Finding the share of Sr replaced by Ca that gives SrO (rock salt) a chosen density

The task was to set the share of Sr replaced by Ca so that SrO (rock salt) had a density of 4.349 g/cm³, within 0.080 g/cm³. Calculations with PBEsol in the unnamed plane-wave code answered it. We could run the calculations at 0, 25, 50, 75 and 100 % and at no other settings.

A first run at 100 % came out at 3.438 g/cm³.

The first run had used the setting at one end of the range. Its result was too low. Only settings on one side were left. The next was 50 %. It gave 4.337 g/cm³.

The result was close enough to the target of 4.349 g/cm³. The search ended after two runs.